The goal is a minimum direct gap of 1.06 eV for Zn6TeSe3S2 (Cm), within 0.01 eV. We change the strain along [010] under uniaxial stress and calculate the minimum direct gap with PBE+D3(BJ), using GPAW 26.7.0. Before these calculations, the structures were relaxed with a different method, PBEsol. You can run the calculation at -3.6, -2.4, -1.2 and 0 %, but at no other setting.

The first run is at 0 %. It gives 1.22 eV. The first run used the setting at one end of the range, and its value is too high. Only settings on one side are left. The next run uses −1.2 %. It gives 1.14 eV.

We draw a straight line through the last two results. It meets the target at about −2.4 %. We run at −2.4 %, the closest setting we have, and get 1.06 eV. That meets the target of 1.06 eV. No more runs are needed.